This example shows how to search 11 crystals of space group Immm for a maximum zone-centre phonon frequency without LO shift of 578.60 cm⁻¹, to within 30.00 cm⁻¹, by calculating the maximum zone-centre phonon frequency without LO shift of one candidate at a time with r2SCAN in the unnamed code.

Earlier calculations provide the following values of the mean nearest-neighbour distance for the candidates.

```
candidate  mean nearest-neighbour distance (Å)
Ti3WO8                                    1.96
SnPb2S3                                   2.94
Hf3SiO8                                   1.91
Ir3WO8                                    1.96
VNi2                                      2.49
Li2CuO2                                   1.94
Hf3SnO8                                   2.07
Sc2InN3                                   2.24
Li2PdO2                                   1.95
Pt2W                                      2.73
Si3GeO8                                   1.77
```

For crystals of space group Immm, earlier results suggest that the maximum zone-centre phonon frequency without LO shift is mostly lower where the mean nearest-neighbour distance is larger. This is our guide in choosing the next candidate.

The first candidate is Si3GeO8. Its maximum zone-centre phonon frequency without LO shift comes out as 937.84 cm⁻¹. Too high. Following the rule of thumb, we move to a larger mean nearest-neighbour distance and try Sc2InN3 (2.24 Å), which gives 559.80 cm⁻¹. The result is near enough to 578.60 cm⁻¹, and this crystal is the one we wanted.